Sought here is the biaxial strain in the (0001) plane at which GaAlN2 (R3m) attains a volume per atom of 11.38 Å³, within 0.03 Å³, as calculated with PBE in VASP 6.6.1. For this search, the permitted settings are 0, +1, +2 and +3 % and no others.

With the first setting, +3 %, the value is 11.76 Å³. Because stretching a crystal usually gives it more volume, a value that is too high calls for a move toward +1 %. The run there gives 11.39 Å³. This lies within the tolerance, and the search ends here.